# Finding the biaxial strain in the (001) plane that gives TiSn2Pb3O9 (Pm) the wanted volume per atom

The question is simple to state: what biaxial strain in the (001) plane gives TiSn2Pb3O9 (Pm) a volume per atom of 14.18 Å³, to within 0.02 Å³? Calculations with MACE-MPA-0 in MACE provide the answer. I can only run the calculation at the following settings: -0.8, 0, +0.8 and +1.6 %.

The first run, at 0 %, gives 13.92 Å³.

My result is too low at this point. Since stretching a crystal usually gives it more volume, the next setting should be +0.8 %. It gives 14.04 Å³.

A linear estimate based on the last two runs gives about +1.73 %. Since +1.6 % is the nearest setting available, I run it and find 14.18 Å³.

The result is close enough to the target, so I end the search after three runs.